To find a crystal among 11 crystals that contain nickel with a maximum atomic spin moment of 3.30 μB (within 0.10 μB), candidates were calculated one after another at the PBEsol level using FLEUR. The density of states near the Fermi level of each candidate is known from earlier calculations and is listed in the following table.

\begin{tabular}{lr}
\hline
candidate & DOS within 0.2 eV of the Fermi level (states/eV per atom) \\
\hline
MnFe3NiPt (Pm) & 1.26 \\
CoNiPd2 (Pmmm) & 1.19 \\
Co2NiPd (P2\_1/m) & 0.95 \\
CoNiPt (P3m1) & 1.16 \\
Fe2Ni3Pt3 (Pmm2) & 0.82 \\
Ni3Pd (Pmmn) & 1.92 \\
MnFe3NiPt3 (P2/m) & 0.75 \\
CoNiB (Ima2) & 1.05 \\
FeNi3 (Pmmm) & 1.02 \\
CoNi (Fd-3m) & 1.07 \\
Fe2Ni2AuPt3 (Pmm2) & 0.95 \\
\hline
\end{tabular}

In earlier results for crystals that contain nickel, crystals with a higher density of states near the Fermi level mostly had a smaller maximum atomic spin moment, which guides the selection here. We began with Ni3Pd, whose maximum atomic spin moment comes out as 0.73 μB. Being too low, this led us to a candidate with a lower density of states near the Fermi level, namely CoNi (1.07 states/eV per atom), for which the calculation gives 1.64 μB. As the result is too low, MnFe3NiPt3 was taken next because of its lower density of states near the Fermi level, 0.75 states/eV per atom, and it gives 3.32 μB. As this value agrees with 3.30 μB within the tolerance, this is the crystal sought, and the search ends here.